Using SevenNet-0+D3(BJ) in SevenNet, we calculate the change in volume per atom of 10 point defects in crystals that contain antimony one after another until one reaches -2.0 % within 0.2 %.

For each candidate, the distance to the site's neighbours is known from earlier calculations and appears in the table below.

| candidate | crystal structure | defect | mean distance to neighbours (Å) |
|---|---|---|---|
| CdSbO3 | R3 | Al-doped, cell of 40 atoms | 2.0147 |
| Bi3Sb3Te5Se4 | Cm | I-doped, cell of 30 atoms | 3.2900 |
| Sb4Te5Se | R3m | P-doped, cell of 40 atoms | 2.7016 |
| YBi2SbS6 | Cm | 16.7% Br | 3.1764 |
| In5Sb4As | I-4m2 | 20% Ti | 2.7009 |
| GaIn2Sb3 | Imm2 | Sn-doped, cell of 30 atoms | 2.8772 |
| Sb4Te3Se3 | P-1 | I-doped, cell of 30 atoms | 3.1304 |
| NaLiNbSbO6 | R3 | Mo-doped, cell of 40 atoms | 1.9864 |
| Sb2Te2Se | R-3m | 14.3% I | 3.2052 |
| Sb4Se3S3 | Pm | As-doped, cell of 40 atoms | 2.7249 |

The choice follows a trend from earlier results for point defects in crystals that contain antimony: those with a larger distance to the site's neighbours mostly show a larger change in volume per atom.

1. Starting with I-doped Bi3Sb3Te5Se4, we find a change in volume per atom of 2.0 %.
2. This is too high, so we turn to a crystal with a smaller distance to the site's neighbours: In5Sb4As with 20% Ti, with 2.7009 Å, gives -2.8 %.
3. A linear estimate from the last two points suggests a distance to the site's neighbours near 2.7991 Å. The closest remaining candidate is As-doped Sb4Se3S3, at 2.7249 Å, giving 0.7 %.
4. To bring the value down, we select P-doped Sb4Te5Se, whose distance to the site's neighbours of 2.7016 Å is smaller, and obtain -0.8 %.

Search terminated without result. From the results so far and the search rule, the sought crystal should have a distance to the site's neighbours between 2.7009 Å and 2.7016 Å. None of the untried candidates falls in this interval. Closest value obtained: -2.8 %, for In5Sb4As with 20% Ti.